**Search among crystals of space group R3 that contain nitrogen for a wanted band gap**

Calculations with PBE in VASP 6.6.1 were run one candidate at a time to find which of 17 crystals of space group R3 that contain nitrogen had a band gap of 1.20 eV, within 0.10 eV.

Before the search, the mean atomic mass of every candidate was already known. The values are listed here.

```
candidate,mean atomic mass (u)
Sc5AlN6,27.98
AlGa5N6,38.30
Al5InN6,27.81
Zr6CN3,60.14
AlIn2N3,49.77
Zr6PC2N,61.63
Sc3GaIn2N6,43.19
Ti2Ni2N3F3,31.21
Al2InN3,35.13
Ga5InN6,45.62
Hf3Ge3N8,61.82
AlIn5N6,57.09
ZrHfMo4N6,61.46
Si3Ge3N8,29.59
Al5BN6,19.15
Ga2InN3,49.38
Al5GaN6,24.06
```

Previous results for crystals of space group R3 that contain nitrogen pointed to a smaller band gap in those with a higher mean atomic mass, and this served as the guide for the search.

First, AlIn2N3 was calculated, giving a band gap of 0.56 eV. The value fell short of the target, so the search turned to a crystal with a lower mean atomic mass, Sc3GaIn2N6 at 43.19 u. The result was 1.55 eV. The last two results, joined by a straight line, suggested a mean atomic mass of about 45.52 u. The next run was therefore for Ga5InN6, at 45.62 u, and gave 1.20 eV. This crystal met the requirement, and no further candidates were checked.